In this part I wanted to find out which of 11 palladium vacancies has a defect formation energy of 1.0 eV, within 0.1 eV. I calculated the defect formation energy for one candidate at a time with r2SCAN in the unnamed plane-wave code.

I started from earlier calculations of the outward shift of the neighbours, which I collected for all candidates in this table:

| candidate | crystal structure | defect | mean outward shift of neighbours (Å) |
|---|---|---|---|
| Mg4Pd3 | R-3 | Pd vacancy, cell of 27 atoms | 0.004 |
| CoNi9Pd2 | P4/mmm | Pd vacancy, cell of 47 atoms | -0.070 |
| LaScPd6 | P4/mmm | Pd vacancy (next to 8 Pd and 4 Sc), cell of 31 atoms | -0.038 |
| CaNbPd6 | P4/mmm | Pd vacancy (next to 4 Nb and 8 Pd), cell of 31 atoms | -0.063 |
| BaPd2As2 | P4/mmm | Pd vacancy, cell of 29 atoms | -0.028 |
| LuPd3 | Cu3Au type | Pd vacancy, cell of 31 atoms | -0.025 |
| PdPt2 | I4/mmm | Pd vacancy, cell of 26 atoms | -0.054 |
| FeNi4Pd2Pt | P4mm | Pd vacancy, cell of 31 atoms | -0.056 |
| TiPd5Si | P4/mmm | Pd vacancy (11-fold site), cell of 27 atoms | -0.042 |
| PdPt3Si4 | Pm | Pd vacancy, cell of 31 atoms | -0.105 |
| MnPd2 | Pnma | Pd vacancy (site 1 of 2), cell of 23 atoms | -0.035 |

For palladium vacancies, earlier results suggest that the defect formation energy is mostly lower when the outward shift of the neighbours is larger. I used this rule to pick candidates.

1. I began the search with the Pd vacancy in LaScPd6 and obtained 1.9 eV.
2. The value was too high. I therefore picked the Pd vacancy in LuPd3, with a larger outward shift of the neighbours of -0.025 Å, and got 0.5 eV.
3. The straight line through the two most recent results meets the target at an outward shift of the neighbours of about -0.030 Å. The nearest candidate still left was the Pd vacancy in BaPd2As2 (-0.028 Å), which gave 0.8 eV.
4. This was too low, so I chose a crystal with a smaller outward shift of the neighbours next: the Pd vacancy in MnPd2, whose outward shift of the neighbours is -0.035 Å. It gave 1.0 eV.

The calculation for the Pd vacancy in MnPd2 gave 1.0 eV, which is close enough to 1.0 eV. In total I needed four runs.